Worked example: choosing from crystals of space group P-4m2 by band gap

Worked exercise: from a list of 9 crystals of space group P-4m2, identify one with a band gap of 1.040 eV, give or take 0.040 eV. The calculations use PBE0 in PySCF and are done one by one. It should be borne in mind that the atomic positions and cell shapes come from a prior relaxation with PBEsol.

We start from the following table, which gives the known mean atomic mass of each candidate.

```
candidate	mean atomic mass (u)
In2SbP	95.59
Al2SbP	51.67
Hg2SeS	128.05
GaAlSb2	85.06
Ga2SbP	73.05
Al3InAs2P2	50.94
HgCdSe2	117.74
ZnSnAs2	83.48
InAlSb2	96.33
```

In earlier results for crystals of space group P-4m2, those with a higher mean atomic mass have mostly had a smaller band gap, so we choose candidates with this in mind.

Take InAlSb2 first. Its calculated band gap is 1.957 eV.

That is too high, so we turn to a crystal with a higher mean atomic mass: Hg2SeS, whose mean atomic mass is 128.05 u. It gives 0.000 eV.

The straight line through the last pair of results reaches the target at a mean atomic mass of about 111.19 u. We therefore take HgCdSe2, whose mean atomic mass is 117.74 u, and find 1.030 eV.

With this result we have found the crystal sought, and the search ends.